Worked exercise: using PET-MAD-S 1.6 in UPET, determine the strain along [100] under uniaxial stress for which the mean nearest-neighbour distance of InCd3 (Immm) equals 2.888 Å to within 0.005 Å. We are restricted to the settings -1.6, -0.8, 0, +0.8 and +1.6 %, since runs are possible at these and at no others.

A first calculation at 0 % yields 2.911 Å. As the current value is too high and stretching a crystal usually moves its atoms apart, the search moves to -1.6 %. This gives 2.865 Å. Drawing a straight line through the two most recent results, we expect the target near -0.80 %. We therefore run at -0.8 %, the closest setting to hand, and obtain 2.888 Å. The value is now close enough to 2.888 Å, and no further runs are needed.

All of the calculations discussed so far are summarised below, in the order in which they were made.

| strain (%) | mean nearest-neighbour distance (Å) |
|---|---|
| 0 | 2.911 |
| -1.6 | 2.865 |
| -0.8 | 2.888 |